The aim is to find the biaxial strain in its plane at which the band gap of Sn2Pb2I7Br (single layer) equals 2.619 eV to within 0.010 eV. I use HSE06 calculations carried out with VASP 6.6.1. The structures used here had been relaxed beforehand with PBE, a different method. The settings available to me were 0, +1, +2 and +4 %, and I have no results in between.

My first run, at 0 %, gives 2.822 eV. My first result, obtained at one limit of the settings, exceeded the target. With only one direction left to explore, I ran +2 % next and obtained 2.717 eV. The last two runs, joined by a straight line, put the target at roughly +3.9 %. At +4 %, the nearest available setting, I find 2.626 eV. The result agrees with 2.619 eV within the tolerance, which concluded the search. In total I made three runs.